Exercise: finding a wanted volume per atom among crystals with the Heusler structure

Problem: which of 13 crystals with the Heusler structure has a volume per atom of 15.268 Å³, within 0.300 Å³? We calculate the volume per atom one candidate at a time, with LDA in GPAW 26.7.0.

For all candidates, the mean atomic mass is known in advance. The values are as follows.

```
candidate	mean atomic mass (u)
Ag2PdSn	110.2
ScGaAg2	82.6
AuPd2Bi	154.7
ScInAg2	93.9
ZrGaNi2	69.6
LiNi2Sn	60.8
ZnCu2Ge	66.3
LiIn2Pd	85.8
CrGaCo2	59.9
ScAlAg2	71.9
LiAg2Ge	73.8
MnAlFe2	48.4
MnAlAu2	119.0
```

Earlier results give us a guide for crystals with the Heusler structure. The mean atomic mass and the volume per atom mostly rise together in them. So a higher mean atomic mass points to a larger volume per atom.

First we take LiNi2Sn. Its volume per atom is 12.478 Å³.

That value is too low. A higher mean atomic mass should help, so we try ScInAg2 (93.9 u). The result is 17.900 Å³.

A linear estimate from the last two results suggests a mean atomic mass of about 77.8 u. Among those left, LiAg2Ge is nearest, at 73.8 u. Its result is 15.075 Å³.

This is within the tolerance. So this crystal is the one we were looking for.